The search runs over 9 crystals that contain nitrogen. The target effective hole mass is 0.44 mₑ, within 0.02 mₑ. One candidate at a time gets an mBJ calculation in VASP 6.6.1. One point on the geometry. The structures come from an earlier relaxation with PBEsol. From earlier calculations, we already know the minimum direct gap of each candidate. Here they are.

| candidate | minimum direct gap (eV) |
|---|---|
| ZnSiN2 (R-3m) | 4.077 |
| YAl2InN4 (P3m1) | 2.392 |
| ScAlGaN3 (I4mm) | 1.796 |
| InBN2 (P3m1) | 1.527 |
| YSc2AlN4 (I4/mmm) | 1.315 |
| AlGa2BN4 (Pm) | 3.978 |
| SiGe5N8 (R-3m) | 3.542 |
| Sc5GaInN7 (Cm) | 2.053 |
| MgGeN2 (R-3m) | 4.185 |

For crystals that contain nitrogen, a larger minimum direct gap mostly goes with a larger effective hole mass. That is what earlier results show. So it guides which candidate we pick.

We calculate SiGe5N8 first and get 0.87 mₑ. Too high. We move to YSc2AlN4, whose minimum direct gap is smaller at 1.315 eV. That gives 0.45 mₑ. This is close enough to 0.44 mₑ. So this crystal is the one we wanted.